Dependence of the change in volume per atom of BAs (zinc blende) on pressure

At what pressure does the change in volume per atom of BAs (zinc blende) reach -1.9 % within 0.3 %? Runs with PBEsol in Quantum ESPRESSO 7.5 settle this. Calculations are available only at 3, 6, 9 and 12 GPa, so the answer must be chosen from these settings.

In the first run, at 12 GPa, the value obtained is -7.1 %. A value below the target at the extreme first setting leaves only the settings on one side. Of these, 9 GPa comes next and yields -5.5 %.

The last two points, joined by a straight line, meet the target at roughly 2.2 GPa. The closest available setting is 3 GPa, with a result of -2.0 %. The target of -1.9 % is thereby reached within the tolerance, after three runs in total.

The following table summarizes every run in the sequence in which it was carried out.

| pressure (GPa) | change in volume (%) |
|---|---|
| 12 | -7.1 |
| 9 | -5.5 |
| 3 | -2.0 |